# On the share of Sb replaced by As at which GaAlSb2 (Cm) attains a set mean nearest-neighbour distance

The share of Sb replaced by As is to be found at which GaAlSb2 (Cm) has a mean nearest-neighbour distance of 2.5913 Å, within 0.0100 Å. Calculations are done with PBE in GPAW. Only the settings 0, 25, 50, 75 and 100 % can be used for runs.

At 100 %, the first result is 2.4862 Å. An extreme setting was used first and produced a result below the target. Only one side of the range is left to search. 50 % gave 2.5433 Å.

The last two runs, joined by a straight line, point to about 8 %. At 0 %, the nearest available, 2.6894 Å is obtained. A straight line through the last two runs reaches the target at about 34 %. The nearest available setting, 25 %, gives 2.5976 Å. With this, the target of 2.5913 Å is matched within the tolerance. The search ends here.